**Setting the volume per atom of Cu3AsS4 (P-43m) by adjusting the biaxial strain in the (001) plane**

At what biaxial strain in the (001) plane does Cu3AsS4 (P-43m) get a volume per atom of 17.797 Å³, within 0.010 Å³? Calculations with PBEsol in VASP 6.6.1 answer that. Runs were only possible at -2.4, -1.6, -0.8 and 0 %, so the answer is limited to those points.

Starting at 0 %, the result is 17.894 Å³.

Given that stretching a crystal usually gives it more volume and that the result is too high, -1.6 % is next. That run returned 17.698 Å³.

The last two results, joined by a straight line, hit the target at roughly -0.79 %. So next is -0.8 %, giving 17.797 Å³.

With that, the target is met within tolerance and no further runs are needed.